### Crystals that contain hydrogen screened for maximum atomic spin moment

The question is which of 8 crystals that contain hydrogen has a maximum atomic spin moment of 0.77 μB, within 0.06 μB. I calculated the maximum atomic spin moment for one candidate at a time, with PBE in FLEUR MaX-R8.1. The geometries come from an earlier relaxation with PBEsol. That is not the method behind the values here.

Earlier calculations give the density of states near the Fermi level of each candidate. Here they are:

| candidate | structure | DOS within 0.2 eV of the Fermi level (states/eV per atom) |
|---|---|---|
| KErH2 | P-3m1 | 3.26 |
| FeSnH2 | Cmmm | 0.65 |
| KPrH2 | P-3m1 | 1.59 |
| LaCeH6 | R-3m | 0.87 |
| ScCrH2 | Pmmm | 0.41 |
| LaCeH4 | R-3m | 1.24 |
| ZrFeH2 | Cmmm | 0.61 |
| CePrH4 | R-3m | 2.61 |

Earlier results tell us something about crystals that contain hydrogen. When the density of states near the Fermi level is higher, the maximum atomic spin moment is mostly larger too. I relied on that.

KErH2 came first. Its maximum atomic spin moment is 2.38 μB. The result is above the target. I moved to a crystal with a lower density of states near the Fermi level, LaCeH4 with 1.24 states/eV per atom. It comes out at 0.77 μB. This is the one. The search among the crystals stops here.